It is to be determined which of 13 films with (100) faces reaches an ionisation energy of 10.69 eV, with a tolerance of 0.20 eV. The calculations are run one candidate at a time in GPAW, with PBE0@PBE. All structures had been relaxed beforehand, with PBE. From earlier calculations, the following values of band gap are available for the candidates:

| candidate | crystal structure | film | band gap (eV) |
|---|---|---|---|
| Na3PSe4(100) | P-42_1c | 11.1 Å | 3.2 |
| SiO2(100) | P4_2/mnm | 4.2 Å | 7.3 |
| Cd3TeSeS(100) | Imm2 | 4.4 Å | 3.1 |
| AlGa2P3(100) | Cmc2_1 | 11.6 Å | 3.1 |
| SnPbSe2(100) | P4/nmm | 8.7 Å | 1.9 |
| SiGeO4(100) | Cmmm | 12.3 Å | 5.1 |
| ZrO2(100) | P4_2/nmc | 7.2 Å | 6.2 |
| AlGaWO6(100) | P-42_1m | 4.6 Å | 5.1 |
| AlGa3BP5(100) | – | 9 Å, B at the surface | 2.2 |
| AlGaO3(100) | C2/m | 17.7 Å | 5.5 |
| YNbO4(100) | P2_1 | 15.6 Å | 5.4 |
| Al6Ga4Sb5As5(100) | – | 8 Å, Sb at the surface | 1.8 |
| Na4ZrCO6(100) | C2 | 14.0 Å | 5.1 |

The candidates were chosen with the help of a trend seen in earlier results for films with (100) faces: where the band gap is larger, the ionisation energy is mostly higher as well.

For AlGaO3(100), the first candidate, an ionisation energy of 8.59 eV is calculated. Since the value is too low, a larger band gap is looked for. SiO2(100) (7.3 eV) is chosen and gives 10.67 eV. This crystal matches the target of 10.69 eV within the tolerance and is taken as the result of the search.